Which of 15 crystals that contain aluminium has a mean nearest-neighbour distance of 2.161 Å, within 0.030 Å? The mean nearest-neighbour distance is calculated with r2SCAN in VASP, one candidate at a time. The candidates and their known mean atomic mass are as follows:

```
candidate,structure,mean atomic mass (u)
Al2Cl5F,I4/mmm,31.3
YAlF6,P4/mmm,28.7
LaAl2BiO6,P4/mmm,49.8
Hf3AlN2,Immm,98.4
Ti4Al3Si4Ge,C2,38.1
Al8GaInP10,Pm,35.5
AlGa3As3P,Amm2,61.5
AlGaB2N4,Amm2,21.8
Al2In3Sb5,Imm2,100.7
AlIn3As4,Amm2,83.9
La2ScAlO6,R-3,44.6
Al2NiCuRu2,P4mm,63.1
Al3GaSe6,Cm,62.4
Al5GaAs6,P-4m2,54.5
TiAl6W,Cmmm,49.2
```

Earlier results for crystals that contain aluminium show that those with a higher mean atomic mass mostly have a larger mean nearest-neighbour distance. This guides the choice.

The first result, for Al2NiCuRu2, is 2.526 Å. This is more than the target, which points toward a lower mean atomic mass. Al8GaInP10, with 35.5 u, gives 2.371 Å. This is above the target. A candidate with a lower mean atomic mass should help, and AlGaB2N4 has one, at 21.8 u. Its result is 1.696 Å. The last two results, joined by a straight line, suggest a mean atomic mass of about 31.2 u. Among the rest, Al2Cl5F (31.3 u) is nearest. It gives 2.144 Å. That meets the target of 2.161 Å, and the search stops after four runs.